# Selecting from crystals of space group R32 by minimum direct gap

Which of 14 crystals of space group R32 has a minimum direct gap of 4.65 eV, within 0.10 eV? To answer this, we calculate the minimum direct gap with r2SCAN in VASP, one candidate at a time. We start from the mean atomic mass, which is known for all candidates. It is listed here:

| candidate | mean atomic mass (u) |
|---|---|
| ZrAl2PbO6 | 44.8 |
| MgGeO3 | 29.0 |
| Ca3BBr3N2 | 44.3 |
| LaScAl2O6 | 33.4 |
| Sc2PbB2O7 | 35.9 |
| CaHfAl2O6 | 36.9 |
| TiAl2PbO6 | 40.5 |
| CaZrIn2O6 | 45.7 |
| SrTiGa2O6 | 37.1 |
| RbZn2BH2O3 | 30.8 |
| ZrIn2PbO6 | 62.4 |
| ZnSiO3 | 28.3 |
| MgSnO3 | 38.2 |
| ScGaO3 | 32.5 |

The choice is guided by earlier results for crystals of space group R32. In these, a higher mean atomic mass mostly comes with a smaller minimum direct gap.

For the first candidate, Ca3BBr3N2, the minimum direct gap is 3.81 eV. As the value falls short of the target, a crystal with a lower mean atomic mass is chosen next. This is CaHfAl2O6, at 36.9 u, and the result is 4.53 eV. A linear estimate from the two most recent results suggests a mean atomic mass of roughly 35.7 u. The closest candidate left is Sc2PbB2O7, at 35.9 u, which yields 4.69 eV. This crystal therefore meets the target, and the search stops after three runs.